Tuning the density of La2ZnP2Te (P-6m2) by biaxial strain in the (0001) plane

The target is a density of 4.304 g/cm³ for La2ZnP2Te (P-6m2), with an accepted deviation of 0.006 g/cm³. The required biaxial strain in the (0001) plane is found from a series of PBE calculations in VASP 6.6.1. No setting other than -0.75, 0, +0.75 and +1.5 % can be used in a run.

The first run is made at 0 % and gives 4.382 g/cm³.

Because stretching a crystal usually lowers its density and the current value is too high, +0.75 % is chosen for the next run. It yields 4.344 g/cm³.

A linear estimate places the target at about +1.54 %. Since +1.5 % is the nearest setting available, the next run is made there, with a result of 4.306 g/cm³.

The search therefore ends, the target of 4.304 g/cm³ having been reached within the tolerance after three runs.